Question: at which strain along [001] under uniaxial stress does the volume per atom of ZnCu2SnSe3S (P1) reach 22.12 Å³, within 0.01 Å³? We answer it with calculations using r2SCAN in VASP. The available settings are -1.5, -1, -0.5 and 0 %. There are no runs at any other setting.

We start at 0 %. That gives 22.24 Å³. Current value: too high. The physics says that stretching a crystal usually gives it more volume, so the next setting is -0.5 %, and it yields 22.20 Å³. A straight line through the last two runs reaches the target at about -1.50 %. The nearest available setting is -1.5 %, which gives 22.12 Å³. That is close enough to 22.12 Å³, within the tolerance, so the search ends after three runs.

Written out in one place, the runs above in the order they were made:

| strain (%) | volume per atom (Å³) |
|---|---|
| 0 | 22.24 |
| -0.5 | 22.20 |
| -1.5 | 22.12 |